**How I found the biaxial strain in the (001) plane for a chosen strain normal to the plane in LaLuAl2O6 (I-42m)**

Here the goal is a strain normal to the plane of 0.69 % for LaLuAl2O6 (I-42m), to within 0.10 %, by adjusting the biaxial strain in the (001) plane. I did the calculations with PBEsol in VASP 6.6.1. For this I'm restricted to runs at -2, -1, +1 and +2 %.

My first run was at +2 %, which gives -1.36 %.

At this point the value is too low. Since a crystal that is stretched in a plane usually gets thinner across it, I moved to -1 %, which gave 0.75 %. That meets the target within the tolerance, after two runs.